We search for the biaxial strain in its plane that sets the film height of SnTeSe (single layer) to 3.265 Å within 0.005 Å. Each run uses MACE-MPA-0 in MACE. Calculations are available only at 0, +1.2, +2.4 and +3.6 %.

At +1.2 %, the first calculation yields 3.338 Å.

The result lies above the target. A second run at +2.4 % is needed to find the direction. It yields 3.303 Å.

A linear estimate places the target near +3.7 %. The closest available setting is +3.6 %. The run gives 3.268 Å.

The target, 3.265 Å, is thus met within the tolerance. In total the search took three runs.